### Adjusting the pressure to reach a target change in volume per atom in Rh (fcc)

The question was at which pressure the change in volume per atom of Rh (fcc) comes to −2.64 %, within 0.10 %. I answered it by calculations with MEAM in LAMMPS. Only the settings 2.5, 5, 7.5 and 10 GPa can be run, and no values in between.

The first run, at 5 GPa, gave −1.76 %. Since the value was too high and the direction was not yet known, I made a second run at 7.5 GPa, obtaining −2.58 %. As this is within the tolerance, no further runs were needed. The search took two runs in total.